Calculations with PBE+D3 in VASP 6.6.1, made for one candidate at a time, are to find which of 9 crystals that contain magnesium has a minimum direct gap of 0.43 eV, within 0.09 eV. Relaxation of the crystal structures had been done with PBEsol before the present calculations.

Below, each candidate is listed with its mean atomic mass, which is already known.

\begin{tabular}{lrr}
\hline
candidate & structure & mean atomic mass (u) \\
\hline
MgZnO2 & Amm2 & 30.42 \\
Mg4Se3S & Cm & 45.77 \\
MgZnO2 & P3m1 & 30.42 \\
MgZn3O4 & P3m1 & 35.56 \\
MgZnHgTe3 & P3m1 & 112.18 \\
MgZnO2 & R-3m & 30.42 \\
MgSiN2 & R3m & 20.10 \\
MgZn3O4 & Amm2 & 35.56 \\
MgZn2CdO4 & Amm2 & 41.43 \\
\hline
\end{tabular}

Among crystals that contain magnesium, a higher mean atomic mass has mostly gone together with a smaller minimum direct gap in earlier results, and the choice of candidates follows this trend. First, Mg4Se3S is calculated. Its minimum direct gap comes out as 2.78 eV. The result is too high. The next candidate therefore has a higher mean atomic mass: MgZnHgTe3, at 112.18 u, which gives 0.42 eV. This crystal is therefore the one sought, and the search ends.